Finding the biaxial strain in the (001) plane that gives Mo2N (I4_1/amd) a chosen strain normal to the plane

Using PBEsol in VASP 6.6.1, we search for the biaxial strain in the (001) plane at which the strain normal to the plane of Mo2N (I4_1/amd) comes to −2.1 %, allowing a deviation of 0.2 %. The calculations cover only the settings -2, -1, +1 and +2 %.

We begin at +1 % and obtain −1.1 %.
The value so far is too high. Since a crystal that is stretched in a plane usually gets thinner across it, the next run moves to +2 %, which gives −2.2 %.
With this value inside the tolerance, the search stops. It takes two runs in all.